Adjusting pressure to reach a target lattice parameter a in ScAuGe (P6_3mc)

At which pressure does the lattice parameter a of ScAuGe (P6_3mc) reach 4.311 Å, within 0.004 Å? We answer this with calculations using PBE in CP2K 2026.2. Only the following settings can be used in a run: 0, 2.5, 5 and 10 GPa.

At 10 GPa, the first run gives 4.273 Å. The next run uses 2.5 GPa and gives 4.336 Å. This choice follows from two facts: the value so far is too low, and pressure usually shortens the lattice parameters. A straight line through the last two runs reaches the target at about 5.5 GPa. The nearest available setting is 5 GPa, and it gives 4.312 Å. No further runs are needed, because this value is within the tolerance. In total, the search took three runs.